Using SIESTA 5.4.2 at the optB88-vdW level, I search 10 crystals of three elements for an effective electron mass of 0.56 mₑ, with a tolerance of 0.02 mₑ, calculating one candidate at a time. The structures used here had been relaxed beforehand with PBEsol, a different method.

I start from the minimum direct gap values of the candidates, known from earlier calculations and collected in the following table.

| candidate | minimum direct gap (eV) |
|---|---|
| AlInO3 (R3c) | 2.5 |
| TiGe2O6 (C2) | 4.2 |
| AlIn4N5 (R-3m) | 0.7 |
| Al2GaN3 (P3m1) | 3.1 |
| Ga4As3P (R3m) | 0.7 |
| Ba2SrF6 (P-3m1) | 6.7 |
| Mg5Hg2O7 (R-3m) | 1.3 |
| Mg5Cd2O7 (R-3m) | 2.3 |
| Y3CF5 (P-62m) | 1.4 |
| AlGa4N5 (R-3m) | 1.4 |

In earlier results for crystals of three elements, candidates with a larger minimum direct gap mostly showed a larger effective electron mass. I choose the next candidate accordingly. AlGa4N5 is calculated first and gives 0.25 mₑ. The result falls short of the target. I therefore choose Al2GaN3, whose minimum direct gap is larger at 3.1 eV, and obtain 0.29 mₑ. Since the value is too low, the next candidate should have a larger minimum direct gap. I take TiGe2O6 (4.2 eV), which yields 1.35 mₑ. I stopped the search once no untried candidate remained with minimum direct gap between 3.1 eV and 4.2 eV, the range implied by my results and by the search rule. In total I made three runs. The closest I came was Al2GaN3's 0.29 mₑ.